In-plane stress of K2TaNbO6 (P4mm) versus biaxial strain in the (001) plane: search for a target value

The aim is to find the biaxial strain in the (001) plane at which the in-plane stress of K2TaNbO6 (P4mm) reaches -4.908 GPa, within 0.500 GPa. Calculations with PBE in VASP are used. Runs can be made at -1.6, -0.8, +0.8 and +1.6 % and at no other settings.

A first run at -0.8 % gives -2.755 GPa. The current value is too high, and more stretching needs more tensile stress. The search therefore moves to -1.6 %, which yields -5.127 GPa. This is within tolerance of the target, -4.908 GPa, and the search ends after two runs. Interpolation between the runs places exactly -4.908 GPa at about -1.526 %.